Which of the 10 crystals that contain gold has a mean nearest-neighbour distance of 2.5505 Å, within 0.0100 Å? We calculate the mean nearest-neighbour distance of one candidate after another with PBEsol in VASP. For each candidate, the mean atomic mass is known in advance, as the following table shows.

```
candidate	structure	mean atomic mass (u)
InCuAu	P6_3/mmc	125
Au2C3I	R-3m	93
MnAu4	C2/m	169
AlGaAu	half-Heusler	98
AuPdSn6Bi2	P2	143
Au7W	Fm-3m	195
FeNiAu2	P4/mmm	127
BaAuP	P6_3/mmc	122
ZrTa5Au2	P-4m2	174
CuAuPd2Sn2	P-3m1	118
```

To decide which candidate to try, we rely on earlier results for crystals that contain gold, in which those with a higher mean atomic mass mostly also have a larger mean nearest-neighbour distance. BaAuP is calculated first, and its mean nearest-neighbour distance is 2.8039 Å. The value is too high. A lower mean atomic mass should help, so we take Au2C3I, whose mean atomic mass is 93 u, and obtain 2.1094 Å. The linear estimate from the last two results is a mean atomic mass of roughly 111 u. Among those left, CuAuPd2Sn2, at 118 u, is nearest, and its calculation gives 2.6982 Å. That is too high, so the next candidate should have a lower mean atomic mass: AlGaAu, with 98 u, which gives 2.6066 Å. After four runs, the search stops without finding the crystal it was meant to find. The rule behind the search and the values obtained so far place the wanted mean atomic mass between 93 u and 98 u, but no remaining candidate has a mean atomic mass in that range. Of the crystals computed, AlGaAu came closest, with 2.6066 Å.